We run GPAW with PBE+D3(BJ) at several values of the pressure until the lattice parameter c of ZrSe2 (CdI2 type) lies within 0.0080 Å of 5.9635 Å. Runs are possible only at 0, 0.5, 1 and 2 GPa, and the search therefore stays within this set.

Starting at 0 GPa, we find 6.0179 Å. So far the value is too high. We know that pressure usually shortens the lattice parameters. The next run therefore uses 1 GPa and returns 5.9283 Å. A straight line through the last two runs reaches the target at about 0.61 GPa. The nearest available setting is 0.5 GPa, and it gives 5.9665 Å. At 0.5 GPa the value is 5.9665 Å, close enough to 5.9635 Å. The search takes three runs.

We collect every run from the steps above in the following table, in the order of execution.

| pressure (GPa) | c (Å) |
|---|---|
| 0 | 6.0179 |
| 1 | 5.9283 |
| 0.5 | 5.9665 |